Among 12 films that contain potassium, we looked for an electron affinity of 3.4 eV, within 0.1 eV. The electron affinity was computed with r2SCAN in GPAW 26.7.0 for one candidate at a time. Earlier calculations provide the band gap for all candidates. The table lists them.

| candidate | crystal structure | film | band gap (eV) |
|---|---|---|---|
| KSbS2(001) | C2/c | 5.8 Å | 1.7 |
| K4HgP2(11-20) | R-3m | 8.4 Å | 0.6 |
| KSn2AsBr2(11-20) | P-6m2 | 8.3 Å | 0.8 |
| KNO3(11-20) | R3m | 5.5 Å | 3.9 |
| KInS2(11-20) | R-3m | 5.9 Å | 2.2 |
| KCl(110) | rock salt | 6.6 Å | 4.9 |
| KIO3(11-20) | R3m | 9.2 Å | 3.5 |
| RbKIBr(110) | P4/mmm | 3.5 Å | 4.8 |
| KAgBr2(10-10) | P-3m1 | 7.3 Å | 2.9 |
| KSnAs(10-10) | P6_3mc | 3.6 Å | 0.7 |
| KAlMo2O8(10-10) | P-3m1 | 9.7 Å | 0.7 |
| KNaTe(001) | Pnma | 13.9 Å | 2.4 |

The choice of candidates followed a trend from earlier results for films that contain potassium. In these, the electron affinity mostly falls as the band gap rises.

We began with KSnAs(10-10), which gives 3.7 eV. The value is too high. The next candidate, KSn2AsBr2(11-20), has a larger band gap of 0.8 eV and gives 3.5 eV. It is therefore the crystal we were looking for. The search took two runs.